The lattice parameter b of PtSi (Pnma) as a function of share of Pt replaced by Ag

We look for the share of Pt replaced by Ag that brings the lattice parameter b of PtSi (Pnma) to 3.5649 Å, to within 0.0006 Å, calculating with PET-MAD-S 1.6 in UPET. Calculations were possible only at 0, 6.25, 12.5 and 25 %.

Our first run is at 12.5 %, and it comes out at 3.5664 Å. The value is above the target. With only one run we cannot tell which direction helps, so we try 0 % as well, which gives 3.5610 Å. From the last two runs, a linear estimate gives about 9.0 %. We take the nearest available setting, 6.25 %, and obtain 3.5645 Å. The result is within the tolerance, so the search is complete after three runs in total.